## Which of the crystals of space group P3m1 has the wanted bulk modulus

Which of 11 crystals of space group P3m1 has a bulk modulus of 47.49 GPa, within 3.00 GPa? We calculated the bulk modulus one candidate at a time with PET-OMAD-S in UPET 0.3.1.

From earlier calculations, the candidates have the following values of mean nearest-neighbour distance.

```
candidate   mean nearest-neighbour distance (Å)
Zn2CdO3                                    1.99
GaIn5Sb6                                   2.78
Hg8SeS7                                    2.55
Hg2TeS                                     2.61
AlGa2SbAs2                                 2.48
In3SbP2                                    2.59
MgZnBeTe3                                  2.56
Cd2HgSeS2                                  2.55
Al6Cu3Ir                                   2.46
Ge2SnPb                                    2.68
Ru2SiGe                                    2.53
```

Among crystals of space group P3m1, a larger mean nearest-neighbour distance has mostly gone with a lower bulk modulus in earlier results, and this guides which candidate to try.

We started with Ge2SnPb, which gives 44.44 GPa.

The result is under the target, so the next choice was Hg2TeS, with its smaller mean nearest-neighbour distance of 2.61 Å. It gives 46.72 GPa.

This lies within the tolerance around the target of 47.49 GPa, so this crystal is the one sought, found after two runs.